# Search among crystals of space group P3m1 for a given longitudinal speed of sound

Task: find, among 9 crystals of space group P3m1, a crystal whose longitudinal speed of sound is 6.112 km/s (tolerance 0.100 km/s). Method: PET-MAD-S 1.6, program: UPET, one candidate per run.

The following table lists the mean nearest-neighbour distance of each candidate, known from earlier calculations.

| candidate | mean nearest-neighbour distance (Å) |
|---|---|
| AlWCN | 1.95 |
| Mg4TeSe3 | 2.60 |
| Al2BAsP2 | 2.19 |
| AlGaIn4Sb2As4 | 2.58 |
| Hf2TaNbN4 | 2.21 |
| Ga3InSb2As2 | 2.56 |
| Ge7C | 2.28 |
| Hg4TeS3 | 2.60 |
| SiSn2Pb | 2.69 |

In earlier results for crystals of space group P3m1, the mean nearest-neighbour distance and the longitudinal speed of sound mostly move in opposite directions: a larger mean nearest-neighbour distance, a lower longitudinal speed of sound. This trend guides the search among the candidates. The search begins with Al2BAsP2, which gives 7.551 km/s. To lower the result, Ga3InSb2As2 is taken next, with a larger mean nearest-neighbour distance of 2.56 Å. It gives 4.082 km/s. Fitting a straight line to the last two results gives a mean nearest-neighbour distance of roughly 2.34 Å. Of those left, Ge7C (2.28 Å) is nearest, and its value is 5.101 km/s. Since the value is below the target, we move to a smaller mean nearest-neighbour distance and take Hf2TaNbN4, whose mean nearest-neighbour distance is 2.21 Å. The result is 6.141 km/s. This is the crystal that was looked for. The search took four runs.